# Choosing among crystals that contain indium by their bulk moduli

Problem: find a crystal among 11 crystals that contain indium with a bulk modulus of 39.98 GPa, within 5.00 GPa. Method: calculate the bulk modulus with MACE-MPA-0 in MACE 0.3.16, candidate by candidate.

For each candidate the mean nearest-neighbour distance is already known from earlier calculations:

```
candidate    structure  mean nearest-neighbour distance (Å)
YSc2In2N5         R-3m                                 2.33
In5Cu6Ag          P3m1                                 2.66
InAuPdSn          P3m1                                 2.78
Y5In3O12            P1                                 2.21
YSc2In2N5           Cm                                 2.28
AlGa3In4P8        P3m1                                 2.44
In3SbAs2          Imm2                                 2.71
AlIn2TlSb4       P-4m2                                 2.81
Sc2InN3          P-3m1                                 2.28
Ga2In2Sb3As       Amm2                                 2.66
Al2Ga3InP6          Cm                                 2.39
```

The choice is guided by earlier results for crystals that contain indium, in which a larger mean nearest-neighbour distance mostly comes with a lower bulk modulus. The search starts with In5Cu6Ag, which gives 61.78 GPa. Too high. A larger mean nearest-neighbour distance should help, so the next candidate is In3SbAs2, with a mean nearest-neighbour distance of 2.71 Å. It gives 45.51 GPa. A straight line through the last two results puts the target at a mean nearest-neighbour distance of about 2.73 Å. Among the remaining candidates, InAuPdSn comes nearest, with 2.78 Å, and gives 77.99 GPa. The rule of thumb fails for InAuPdSn, whose result moved away from the target. So the mean nearest-neighbour distance is not the whole story. We continue the search. To bring the value down, we pick a crystal whose mean nearest-neighbour distance is larger: AlIn2TlSb4, at 2.81 Å. The result is 41.72 GPa. The search is therefore complete after four runs, and this crystal is the answer.